# Biaxial strain in the (001) plane needed for the target in-plane stress of TiNbSi2 (Cmmm)

Goal: the biaxial strain in the (001) plane at which the in-plane stress of TiNbSi2 (Cmmm) reaches −2.1 GPa, within 0.4 GPa. Calculations with PBEsol in VASP answer this. Only the settings -2.4, -1.2, +1.2 and +2.4 % are available for runs.

Starting at −2.4 % gives −4.4 GPa. It is known that more stretching needs more tensile stress. With the value too low, the next setting is −1.2 %, and it gives −2.3 GPa. The result meets the target of −2.1 GPa within tolerance, and the search is complete.